At which biaxial strain in the (0001) plane does the Fermi velocity of MnFeTe2 (P-3m1) come to 3.38 ×10⁵ m/s, within 0.01 ×10⁵ m/s? The search answers this with PBEsol calculations in GPAW 26.7.0. Calculations are available only at -1, -0.5, 0, +0.5 and +1 %.

The first run is at -1 %. It gives 3.17 ×10⁵ m/s. A value that is too low came from the first run. That run used a setting at the end of the range. The remaining candidates all lie on one side. 0 % comes next. The result is 3.30 ×10⁵ m/s. A linear estimate from the last two runs puts the target near +0.62 %. The closest setting that can be used is +0.5 %. The run there gives 3.38 ×10⁵ m/s. This is within the tolerance. The search ends here.

Below, each run appears as one row. The rows follow the order in which the runs were made.

| strain (%) | mean Fermi velocity (×10⁵ m/s) |
|---|---|
| -1 | 3.17 |
| 0 | 3.30 |
| 0.5 | 3.38 |